This entry searches for the biaxial strain in its plane at which HfSeO (single layer) has a band gap of 1.33 eV, within 0.01 eV. All runs use PBE in CP2K. Runs are available only at 0, +0.5, +1 and +2 %.

The first run is at 0 %. It gives 1.20 eV. First run: extreme setting, value too low. Remaining settings lie on one side. Run at +1 % gives 1.34 eV. This is within the tolerance. The search ends. An interpolation between the runs puts exactly 1.33 eV at about +0.929 %.